## Searching crystals that contain tantalum for a wanted minimum direct gap

Among 11 crystals that contain tantalum, which one has a minimum direct gap close to 3.9 eV? We accept anything within 0.1 eV. Each run is a PBEsol calculation in CP2K.

The table below lists the formation energy for each candidate. These values come from earlier calculations.

```
candidate    structure  formation energy (eV/atom)
Ba3SrTaNbO9       P3m1                     -3.0588
TaAlO4           I-4m2                     -2.9728
Ta3VN4O4            Cm                     -1.9543
YScTa2O8            Cm                     -3.2608
Ca2TaBiO6         I4/m                     -2.4858
TaBiO4            Cmmm                     -2.0924
Ta3SbN4O4           Cm                     -1.5976
Li2TaNbO6           R3                     -2.7367
Y2TaNbO8            P2                     -3.3282
Ta2NbAsO10          Cm                     -2.3315
La3TaO7         C222_1                     -3.4051
```

Here is a rule of thumb for crystals that contain tantalum. When the formation energy is higher, the minimum direct gap is mostly smaller. Earlier results support this, and we use it to choose.

We start with Ta3SbN4O4. The result is 2.2 eV. That is too low. So we want a crystal whose formation energy is lower. We take TaAlO4, with a formation energy of -2.9728 eV/atom. It gives 2.7 eV. Too low. We move to La3TaO7, whose formation energy is lower at -3.4051 eV/atom. That gives 3.8 eV. This meets 3.9 eV within the tolerance. So the search has found its crystal.